The search concerns 11 crystals of three elements, of which one with an elastic constant C11 of 443.1 GPa (within 10.0 GPa) is wanted. Each elastic constant C11 is calculated separately with PBEsol in VASP 6.6.1.

The table below lists the volume per atom of the candidates as known from earlier calculations.

```
candidate  structure  volume per atom (Å³)
ZnGeN2         I-42d                 11.31
CsBrF6           R-3                 18.06
TiNbC            R3m                 13.34
MgHgS2          P3m1                 24.00
AlGa2P3        I-4m2                 20.23
LiPd2Sn      Heusler                 15.28
RbAu3Se2       P-3m1                 28.03
Na2Be3S4       P-6m2                 19.90
NiCu2Pt       I4/mmm                 12.10
NbRuMo2       P4/mmm                 15.34
LiNbO2      P6_3/mmc                  9.40
```

Among crystals of three elements, a lower elastic constant C11 is mostly seen where the volume per atom is larger, according to earlier results. This guides the selection. As the first candidate, RbAu3Se2 is calculated, and its elastic constant C11 comes out as 30.9 GPa. This is too low, so a crystal with a smaller volume per atom is taken next: NiCu2Pt, with 12.10 Å³. It gives 254.3 GPa. As the value is too low, LiNbO2 is calculated next, its volume per atom being smaller at 9.40 Å³. The result is 446.0 GPa. The target value of 443.1 GPa is reached with this crystal, after three runs in total.